Runs with r2SCAN in GPAW are used to determine the biaxial strain in the (111) plane at which InP (zinc blende) has a mean nearest-neighbour distance of 2.559 Å, within 0.001 Å. The settings open to calculation are limited to -1, 0, +1 and +2 %.

At 0 %, the first calculation gives 2.554 Å. At this stage the result is too low. It is known that stretching a crystal usually moves its atoms apart, so the search moved to +1 %, which gave 2.557 Å.

A straight line through the last two runs reaches the target at about +1.7 %. The nearest available setting is +2 %, which gives 2.559 Å. That is close enough to the target of 2.559 Å, and the search stops after three runs.